Adjustment of biaxial strain in the (001) plane toward a set volume per atom for CaAg (Cmcm)

At which biaxial strain in the (001) plane does the volume per atom of CaAg (Cmcm) come to 27.24 Å³, within 0.02 Å³? This was answered with MACE-MPA-0 calculations in MACE. Runs were possible only at -0.5, 0, +0.5 and +1 %.

The first run, at +1 %, gave 27.63 Å³.

The value so far was too high. Since stretching a crystal usually gives it more volume, the next run used +0.5 %, which gave 27.50 Å³.

From a straight line through the last two points, the target lay at about -0.50 %. A run at the nearest available setting, -0.5 %, returned 27.24 Å³.

The tolerance was met at this point, and the search for 27.24 Å³ was complete.